# Selecting one of the crystals that contain magnesium by effective electron mass

I looked among 12 crystals that contain magnesium for an effective electron mass of 0.29 mₑ, within 0.01 mₑ. The effective electron mass was calculated for one candidate after another, with PBEsol+D3 in GPAW. Before the calculations, the crystal structures had been relaxed with PBEsol.

The table below lists the minimum direct gap of each candidate, taken from earlier calculations.

```
candidate  structure  minimum direct gap (eV)
MgZn2S3         P3m1                     2.24
MgGeN2          R-3m                     2.84
Mg2ZnO3        P-3m1                     3.15
MgF2          P6_222                     6.51
Mg4TeSe3        P3m1                     1.48
Mg2GeO4        P-3m1                     3.47
MgZn2Te3        P3m1                     1.31
MgZnHgTe3       Imm2                     0.69
Mg4TeO7        F-43m                     0.73
CaMg2Sb2       P-3m1                     1.38
MgGa4CdO8      F-43m                     2.29
MgZn2Se3        P3m1                     1.45
```

I relied on a trend seen in earlier results for crystals that contain magnesium: where the minimum direct gap is larger, the effective electron mass is mostly larger as well. For the first candidate, MgF2, the effective electron mass is 6.35 mₑ. Since the result is too high, the next candidate has a smaller minimum direct gap. I chose Mg4TeO7 (0.73 eV), which gives 0.29 mₑ. This is the crystal sought, with a value that matches 0.29 mₑ within the tolerance.